## Protocol: the thickness of a hydrogen-capped film with (10-10) faces needed for a target minimum direct gap of SiC (wurtzite)

Using GPAW with GLLB-SC, I determine at which thickness of a hydrogen-capped film with (10-10) faces the minimum direct gap of SiC (wurtzite) is 4.691 eV, to within 0.040 eV. The geometries had been relaxed with LDA before I ran these calculations. The protocol allows runs at 5.3, 8, 10.6 and 13.3 Å and at no other settings.

I start at 8 Å. The result is 5.042 eV. The result exceeds the target. To see which way to move, I make a second run at 5.3 Å, which gives 5.544 eV.

I reverse the direction and run at 13.3 Å. It yields 4.676 eV. This is within the tolerance, so I stop here.